## Screening crystals of space group Pm-3m by volume per atom

We searched 11 crystals of space group Pm-3m for a volume per atom of 16.715 Å³ within 1.000 Å³, running r2SCAN in VASP on one candidate at a time.

Each candidate's mean atomic mass, known beforehand, is listed here.

| candidate | mean atomic mass (u) |
|---|---|
| Sr4Te3S | 95.7 |
| Mg4SeO3 | 28.0 |
| ZnPb3S4 | 101.9 |
| Ti3AlSi | 39.7 |
| Cu4Br3Cl | 66.2 |
| Ba3GeSe4 | 100.1 |
| Ti3SnC | 54.9 |
| ZrTi3N4 | 36.4 |
| TiV3N4 | 32.1 |
| Sr3GeSe4 | 81.4 |
| Sc3InC | 52.3 |

For crystals of space group Pm-3m, a higher mean atomic mass had mostly come with a larger volume per atom in earlier results, so the search followed that trend.

The volume per atom of Ti3AlSi, the first candidate, was 19.177 Å³.

Too high: the next choice was TiV3N4, whose mean atomic mass was lower at 32.1 u. The result was 8.871 Å³.

From a straight line through the two latest results, the target lay near a mean atomic mass of 37.9 u. We took ZrTi3N4, at 36.4 u, and obtained 10.287 Å³.

The search ended without a match. Going by the results so far and the rule that guided the search, the wanted crystal should have had a mean atomic mass between 36.4 u and 39.7 u, but none of the untried candidates fell in that range. The closest result was that of Ti3AlSi, at 19.177 Å³.